## A beginner's guide to choosing among crystals that contain tungsten by volume per atom

Here we search 14 crystals that contain tungsten for one with a volume per atom of 17.123 Å³, with a tolerance of 0.300 Å³. Each step is an AM05 calculation in SIESTA for a single candidate.

The table below gives the mean atomic mass of each candidate, which we know beforehand.

| candidate | structure | mean atomic mass (u) |
|---|---|---|
| Hf3VWC5 | R3m | 83.03 |
| WGe | WC type | 128.24 |
| ZrWN2 | P-6 | 75.77 |
| VW | CsCl type | 117.39 |
| AlRu2W | Heusler | 103.24 |
| WN2 | P6_3/mmc | 70.62 |
| AlWO4 | Cmmm | 45.80 |
| Al2W3 | C2/m | 121.10 |
| ZrTiW2Si4 | Pm | 77.39 |
| WSi2 | fluorite | 80.00 |
| TaW | P4/mmm | 182.39 |
| WSiC2 | P3m1 | 58.99 |
| WMo | CsCl type | 139.90 |
| Hf3WSi2 | C2 | 129.25 |

Earlier results tell us something helpful about crystals that contain tungsten: those with a higher mean atomic mass mostly have a larger volume per atom. We let this guide the search.

First up is ZrTiW2Si4, for which we obtain 14.808 Å³. Since the value falls short, we look for a higher mean atomic mass. VW has 117.39 u, and its result is 14.246 Å³. This is a reminder that a rule of thumb can fail: VW took us further from the target. The mean atomic mass is not the only factor, so we keep searching. To bring the value up toward the target, we try WMo, with a higher mean atomic mass of 139.90 u. The result is 15.544 Å³. A linear estimate from the last two results suggests a mean atomic mass of about 167.28 u. Among the crystals still left, TaW is nearest, at 182.39 u. Its result is 16.919 Å³. This is within the tolerance of the target, so this crystal is the one we were looking for.